The aim was to find the pressure for which the product of resistivity and mean free path of Ni (fcc) equals 3.874 ×10⁻¹⁶ Ω m² to within 0.006 ×10⁻¹⁶ Ω m². To this end, PBEsol calculations were run with VASP. No runs can be carried out except at 0, 3, 6 and 12 GPa.

The starting point was 0 GPa, for which 3.908 ×10⁻¹⁶ Ω m² was found.

A value above the target was obtained in the first run, which used a setting at one end of the range. The search is therefore continued on the one remaining side, with 6 GPa. The result is 3.847 ×10⁻¹⁶ Ω m².

According to a straight line through the last two runs, the target lies at about 3.3 GPa. The closest setting available, 3 GPa, gave 3.876 ×10⁻¹⁶ Ω m².

This lies within the tolerance, and the search is ended.